### Search for the share of S replaced by Te that gives HfSnSe2S2 (C2) the wanted band gap

Here the question is at what share of S replaced by Te the band gap of HfSnSe2S2 (C2) comes to 0.473 eV within 0.030 eV, and it is answered by PBEsol calculations run in GPAW. The geometries used here come from an earlier relaxation with r2SCAN. Runs are restricted to 0, 25, 50, 75 and 100 %.

The search begins at 100 %, where the result is 0.346 eV. The first run was made at one end of the available range, and its result was too low. Only settings on one side of it therefore remain, and the next run uses 75 %, which gives 0.455 eV. With this value inside the tolerance, the search is complete.